Searching crystals that contain aluminium for a target effective electron mass

Which of these 9 crystals that contain aluminium comes to an effective electron mass of 0.41 mₑ, within 0.02 mₑ? Each is calculated in turn with SCAN using VASP. Before these calculations, the crystal structures had been relaxed with r2SCAN. The table lists the band gap of every candidate, taken from earlier calculations.

```
candidate,structure,band gap (eV)
Zn3AlInO6,R3m,1.0
AlBP2,P3m1,0.8
AlGa2Sb2P,P3m1,0.4
Hf2TaAlO8,I-4,3.9
Sc2AlGaO6,P-6m2,3.8
YSc2AlN4,C2/m,0.8
Al3Ga3SbAs3P2,Cm,0.9
AlInB2N4,Cm,1.3
Sc3Al3Ga2N8,Cm,1.9
```

Earlier results for crystals that contain aluminium show that those with a larger band gap mostly have a larger effective electron mass. This guides the choice among the candidates. For Sc2AlGaO6, calculated first, the result is 0.58 mₑ. The result is above the target. We turn to Sc3Al3Ga2N8, whose band gap is smaller at 1.9 eV, and obtain 0.70 mₑ. Contrary to the expectation from its band gap, Sc3Al3Ga2N8 is further from the target. We continue with this in mind. Since the value exceeds the target, AlBP2 follows, with a smaller band gap of 0.8 eV. It yields 0.42 mₑ. The search stops here, since this crystal meets the requirement. It took three runs.